# Search over the biaxial strain in the (0001) plane for a desired volume per atom of Be2AlGaIr4 (R-3m)

The target is a volume per atom of 12.58 Å³ for Be2AlGaIr4 (R-3m), to within 0.02 Å³. Runs with r2SCAN in VASP at different values of the biaxial strain in the (0001) plane are used to locate it. Only the settings -1.6, -0.8, 0, +0.8 and +1.6 % were available for the runs.

The initial setting is +0.8 %, and it gives 12.47 Å³. Because stretching a crystal usually gives it more volume, a result that is too low tells us which side of the range to try next. We therefore choose +1.6 % and obtain 12.59 Å³. This is within the tolerance, and the search ends with two runs in total.